Longitudinal speed of sound target across crystals that contain sulfur

Which of 9 crystals that contain sulfur has a longitudinal speed of sound of 2.902 km/s, within 0.060 km/s? Candidates are calculated one by one with PET-MAD-S 1.6 in UPET 0.3.1.

Available beforehand: mean atomic mass for every candidate.

| candidate | structure | mean atomic mass (u) |
|---|---|---|
| Mg2GaAgSe2S2 | Pmn2_1 | 56 |
| Cu3AsS4 | I-42m | 49 |
| Ba2SeS3 | P1 | 75 |
| Mg6TeSe3S2 | P3m1 | 48 |
| Li2AlInS4 | I-4 | 35 |
| Tl2CS | R-3m | 113 |
| Hg4TeS3 | Cm | 128 |
| Sn4Se3S5 | Cm | 73 |
| AlCuSeS | R3m | 50 |

Guide for the selection: in earlier results for crystals that contain sulfur, mean atomic masses and longitudinal speeds of sound mostly move in opposite directions.

Starting with Cu3AsS4, the longitudinal speed of sound comes out as 5.227 km/s. This is too high, so a crystal with a higher mean atomic mass comes next: Hg4TeS3, whose mean atomic mass is 128 u. It gives 2.920 km/s. The result is close enough to 2.902 km/s, so this crystal is the one. Search finished.